The goal is a lattice parameter b of 3.938 Å for SbSeS (C2/m), within 0.002 Å. We change the pressure and calculate the lattice parameter b with revPBE+D3(BJ), using CP2K 2026.2. Pick the setting from this list: 0, 0.5, 1 and 1.5 GPa. Other values cannot be run.

At 0 GPa, the first run gives 3.969 Å. So far the result is too high. We use a known fact here: pressure usually shortens the lattice parameters. This points to 0.5 GPa, which gives 3.958 Å.

A linear estimate from the last two runs gives about 1.41 GPa. The nearest setting available is 1.5 GPa. There we get 3.937 Å. This is close enough to 3.938 Å. We stop after three runs.